A band gap of 0.642 eV, within 0.050 eV, is the target. The 14 candidates are crystals that contain arsenic, and each is calculated individually with SCAN in VASP 6.6.1. Structural relaxation preceded these calculations and was done with r2SCAN. The mean atomic mass of each candidate is already known and listed below.

```
candidate          mean atomic mass (u)
InAs (rock salt)                     95
Be2GeSnAs4 (I-4)                     64
Al5GaSbAs3P2 (Cm)                    51
Zn2Ge2As3P (C2)                      66
AlGa3TlAs5 (R3m)                     82
Ga6SbAs2P3 (Pm)                      65
AlIn4Sb2As3 (R3m)                    95
NbMoAs4 (Cm)                         81
AlIn2AsP2 (Cm)                       66
Al3InSb3As (Cm)                      79
Ga3In2As4P (R3m)                     77
Ca8BiAs3O2 (Amm2)                    56
AlIn2AsN4 (Pm)                       48
Al2InBi2As (Cm)                     110
```

Earlier results for crystals that contain arsenic point to a relation between mean atomic mass and band gap. A higher mean atomic mass mostly comes with a smaller band gap. The search is guided by this relation.

The search starts with Ga6SbAs2P3, which gives 0.546 eV.

Being below the target, this calls for a candidate with a lower mean atomic mass. Ca8BiAs3O2, at 56 u, gives 1.482 eV.

A straight line through the last two results puts the target at a mean atomic mass of about 64 u. Of the crystals left, Be2GeSnAs4 comes nearest (64 u) and gives 0.889 eV.

The three runs did not yield a crystal that meets the target of 0.642 eV. On the basis of the results and the search rule, such a crystal would have a mean atomic mass between 64 u and 65 u. There is no remaining candidate in that range. The closest value obtained was 0.546 eV, for Ga6SbAs2P3.